You wanted to know what biaxial strain in the (0001) plane brings the volume per atom of ZrHfCN (R3m) to 12.54 Å³, give or take 0.03 Å³. I ran PBE calculations in VASP 6.6.1 to find out. I should mention that I'm limited to -2, -1, 0, +1 and +2 %, and runs at any other setting aren't possible.

At -1 %, the starting point, the result was 12.20 Å³.

So far the value had come out too low. As stretching a crystal usually gives it more volume, the sensible next step was +1 %, and that run gave 12.55 Å³.

That falls within the tolerance, so no further runs were needed.

Interpolating between the runs, exactly 12.54 Å³ would be reached at about +0.94 %.